# Searching films that contain phosphorus for a chosen ionisation energy

The question is which of 12 films that contain phosphorus has an ionisation energy of 5.061 eV, within 0.030 eV. We calculate the ionisation energy one candidate at a time, with revPBE in GPAW. Before these calculations, the structures had been relaxed with a different method, PBE. From earlier calculations we already know the band gap of every candidate. They are collected here.

| candidate | crystal structure | film | band gap (eV) |
|---|---|---|---|
| Al4GaAs2P3(100) | Imm2 | 4.0 Å | 2.2 |
| Ga3As2P(100) | Imm2 | 4.0 Å | 1.8 |
| AlGa4P5(100) | Imm2 | 3.9 Å | 2.1 |
| AlInAsP(11-20) | R3m | 10.3 Å | 1.0 |
| AlGaInP3(010) | Cm | 8.0 Å | 1.5 |
| Al4Ga2As3P3(100) | – | 8 Å, P at the surface | 1.3 |
| InP(10-10) | wurtzite | 14.6 Å | 0.9 |
| AlInSbP(11-20) | R3m | 8.5 Å | 1.0 |
| GaInP2(11-20) | P3m1 | 6.1 Å | 1.2 |
| Ga2SbP(110) | – | 9 Å, P at the surface | 0.4 |
| GaPSe4(100) | I-4 | 12.0 Å | 1.3 |
| GaP(10-10) | wurtzite | 6.7 Å | 1.7 |

Earlier results for films that contain phosphorus show that those with a larger band gap mostly have a higher ionisation energy, and this guides the choice. The first candidate is GaP(10-10), and its ionisation energy comes out as 5.234 eV. Too high. The next candidate, Al4Ga2As3P3(100), has a smaller band gap of 1.3 eV and gives 5.366 eV. Contrary to the rule of thumb, Al4Ga2As3P3(100) took us further from the target. The band gap alone does not decide the outcome, and we carry on. Since the value is too high, we pick a candidate with a smaller band gap. That is InP(10-10), at 0.9 eV, which yields 5.078 eV. This crystal satisfies the requirement, and we can stop after three runs.